Search over strain along [100] under uniaxial stress for a wanted transverse strain of Sn4PbSe5 (I4/mmm)

At which strain along [100] under uniaxial stress does the transverse strain of Sn4PbSe5 (I4/mmm) come to -0.813 %, within 0.080 %? Calculations with PBE, run in VASP, are used to settle this. The available settings are -2.4, -1.2, +1.2 and +2.4 %, and runs at any other setting are not possible.

The initial run is made at +1.2 % and returns -0.367 %. The latest result is too high. The next setting is taken from the side indicated by the fact that a crystal that is stretched in one direction usually shrinks across it, so the search proceeds to +2.4 %, where the value is -0.774 %. Since the result falls inside the tolerance, the search is complete after two runs.